Which of 13 crystals of space group Immm has a formation energy of -1.76 eV/atom, within 0.10 eV/atom? We calculate the formation energy for one candidate at a time, with PBEsol in VASP 6.6.1.

The mean nearest-neighbour distance of every candidate is already known from earlier calculations. Here they are.

| candidate | mean nearest-neighbour distance (Å) |
|---|---|
| NiCu2Ru2 | 2.4721 |
| Pb3SeS2 | 2.9555 |
| TiTaGe2 | 2.5957 |
| Sn3SeS2 | 2.8778 |
| Zr2GeO6 | 2.1148 |
| Mg2MnSe3 | 2.6893 |
| ZnCd3 | 2.7959 |
| Ba2Sn3 | 3.2510 |
| Cd3Te2Se | 2.8846 |
| VWO4 | 1.9379 |
| Hf2NbN3 | 2.2111 |
| HfSi2SnO8 | 1.8427 |
| Sc5In2N7 | 2.2304 |

The choice follows a trend seen in earlier results for crystals of space group Immm. In these crystals, the formation energy mostly rises with the mean nearest-neighbour distance. A larger mean nearest-neighbour distance usually means a higher formation energy. NiCu2Ru2 comes first. It gives 0.13 eV/atom. That is too high. So the next crystal should have a smaller mean nearest-neighbour distance. We pick HfSi2SnO8, with 1.8427 Å. It gives -2.61 eV/atom. A linear estimate points to a mean nearest-neighbour distance near 2.0380 Å. The nearest remaining candidate is Zr2GeO6, with 2.1148 Å. Its result is -2.67 eV/atom. This goes the wrong way. Zr2GeO6 did not follow the trend, which shows that the mean nearest-neighbour distance alone does not decide. We continue. To bring the value up, we need a larger mean nearest-neighbour distance. Sc5In2N7 has 2.2304 Å and gives -1.41 eV/atom. Draw a straight line through the last two points. It reaches the target at a mean nearest-neighbour distance of roughly 2.1983 Å. Hf2NbN3, at 2.2111 Å, is the closest match left. It gives -1.75 eV/atom. That matches the target of -1.76 eV/atom. The search ends here, after five runs.